W2Mo2TeSe7 (Pm): biaxial strain in the (001) plane required for a target band gap

At what biaxial strain in the (001) plane does the band gap of W2Mo2TeSe7 (Pm) come to 0.737 eV, within 0.009 eV? This is settled by calculations with PBE+D3(BJ) in GPAW. No settings other than -2, -1, 0, +1 and +2 % were accessible to the calculations.

Starting at 0 %, the result is 0.704 eV. With the value too low and only one run so far, a second run at -2 % is needed. It yields 0.761 eV. A linear estimate from the last two runs puts the target near -1.2 %. The closest setting available is -1 %, which gives 0.731 eV. This lies within the tolerance, and the search ends after three runs.